Finding the right biaxial strain in the (001) plane for a chosen mean nearest-neighbour distance in Al5SbAs4 (I-4m2)

We look for the biaxial strain in the (001) plane that gives Al5SbAs4 (I-4m2) a mean nearest-neighbour distance of 2.4940 Å, within 0.0009 Å. Each run is a PBE+D3(BJ) calculation in CP2K. Runs were possible at a fixed set of settings only. These were -1, -0.5, 0, +0.5 and +1 %.

The search begins at 0 %, with a result of 2.4857 Å. The search tries +0.5 % next and gets 2.4900 Å. The reason for this choice is simple. The value was too low, and stretching a crystal usually moves its atoms apart.

Fitting a straight line to the last two runs gives about +0.97 %. So the next run is at +1 %. It gives 2.4942 Å. That meets the target of 2.4940 Å, so the search is over.

Below is a list of every run, from first to last.

| strain (%) | mean nearest-neighbour distance (Å) |
|---|---|
| 0 | 2.4857 |
| 0.5 | 2.4900 |
| 1 | 2.4942 |